Find the pressure for which the lattice parameter a of WAsI (P-6m2) equals 3.3374 Å, within 0.0020 Å. The calculations use LDA and run in SIESTA. The runs can be done at 0, 1, 2 and 4 GPa. No other settings are possible.

We start at 0 GPa. The result is 3.3563 Å.

The value so far is too high. We know that pressure usually shortens the lattice parameters. So the next setting is 1 GPa, on the side this points to. It gives 3.3430 Å.

Right direction, not far enough. Next is 2 GPa, which gives 3.3307 Å.

The settings 1 GPa and 2 GPa are neighbours. The target 3.3374 Å lies between their results, but neither result is within the tolerance. The closest is 1 GPa, with 3.3430 Å. A straight line between the two results reaches the target at about 1.5 GPa.